## Tuning the band gap of YCuO2 (P6_3/mmc) by strain along [0001] under uniaxial stress

The question is which strain along [0001] under uniaxial stress gives YCuO2 (P6_3/mmc) a band gap of 3.231 eV, within 0.010 eV. It was answered by calculations with PBEsol+U in VASP 6.6.1. Bear in mind that we can only look at -1.6, -0.8, 0, +0.8 and +1.6 %, since those are the settings for which runs can be done here.

Starting from 0 %, the first result is 3.184 eV. The value is below the target. With only one point the direction is not yet known, so we tried -0.8 % next and got 3.234 eV. The search is finished: the result lies within the tolerance, reached in two runs. An interpolation between the runs puts the point where the value equals 3.231 eV at about -0.752 %.